The goal is a minimum direct gap of 0.997 eV, within 0.030 eV, among 11 sheets that contain selenium. We calculate candidates one by one with rev-vdW-DF2 in VASP 6.6.1. The following table gives the mean nearest-neighbour distance of the candidates, taken from earlier calculations.

```
candidate            form  mean nearest-neighbour distance (Å)
Sn2SeS3          3 layers                                 2.62
WMoSe2S2     single layer                                 2.45
W2TeSe3      single layer                                 2.57
Pd2TeSe3     single layer                                 2.47
Mg2Al2Se5        2 layers                                 2.47
Ga4TeSeS2        2 layers                                 2.45
GaIn3Se4         2 layers                                 2.60
Ga4Se3S      single layer                                 2.43
MgIn2Se4     single layer                                 2.60
ZnSnSeS          2 layers                                 2.50
Ga3In3Se4S2      2 layers                                 2.50
```

The choice of candidates follows earlier results for sheets that contain selenium, in which those with a larger mean nearest-neighbour distance mostly show a smaller minimum direct gap. For W2TeSe3, the first candidate, we get 1.448 eV. We need a lower result, so we take Sn2SeS3, with a larger mean nearest-neighbour distance of 2.62 Å. The calculation gives 0.861 eV. We need a higher result, so we take GaIn3Se4, with a smaller mean nearest-neighbour distance of 2.60 Å. The calculation gives 0.989 eV. The search therefore ends with this crystal as the one we are looking for.